# Which of the crystals that contain magnesium has the band gap we are after?

In this exercise, we search 12 crystals that contain magnesium for one with a band gap of 1.6 eV, to within 0.2 eV. Each candidate is calculated separately with PBE in GPAW. All calculations start from structures relaxed beforehand with PBEsol. The table below lists the mean atomic mass of each candidate, which is already known.

| candidate | structure | mean atomic mass (u) |
|---|---|---|
| MgGeO3 | C2/m | 29 |
| MgAl2Cu | Cmcm | 35 |
| MgZnCdHgS4 | P3 | 66 |
| MgZrGaRu | F-43m | 72 |
| MgGa2Se2S2 | C2 | 55 |
| Mg2WMoH4O10 | P1 | 27 |
| MgSiO3 | R3c | 20 |
| MgIn2Pb | P6_3/mmc | 115 |
| MgHgSe10 | C2/m | 85 |
| MgCo4O5 | I-4 | 34 |
| MgCd3Sn4O8 | P3m1 | 60 |
| Mg2GeSnN4 | Pc | 37 |

Earlier results for crystals that contain magnesium show that those with a higher mean atomic mass mostly have a smaller band gap. We use this to guide the choice. For MgCo4O5, our first candidate, the calculation gives 0.0 eV. That is too low, so the next candidate should have a lower mean atomic mass: MgSiO3, with 20 u. It gives 5.5 eV. Fitting a straight line through the last two results, the target lies near a mean atomic mass of 30 u. So we try MgGeO3, with a mean atomic mass of 29 u, and obtain 2.9 eV. This is where the search stops without a match. Going by the results so far and the rule we used to pick candidates, the crystal we want should have a mean atomic mass between 29 u and 34 u. None of the untried candidates falls in that window. The closest we got was MgGeO3, with 2.9 eV.